**Adjusting the biaxial strain in the (0001) plane to reach a wanted in-plane stress in SnS2 (CdI2 type)**

The in-plane stress of SnS2 (CdI2 type) depends on the biaxial strain in the (0001) plane. We look for the biaxial strain in the (0001) plane at which it equals 0.728 GPa, within 0.100 GPa. All runs use PBE+D3(BJ) in Quantum ESPRESSO. The allowed settings are -1, -0.5, +0.5 and +1 %, and no others.

A first calculation at -1 % yields -1.517 GPa. We have a value that is too low. It is known that more stretching needs more tensile stress. That points the search toward -0.5 %. With -0.5 % we obtain -0.739 GPa. The linear estimate is +0.44 %. Of the available settings, +0.5 % is nearest. It yields 0.718 GPa. The value matches the target within the tolerance. The search is complete after three runs.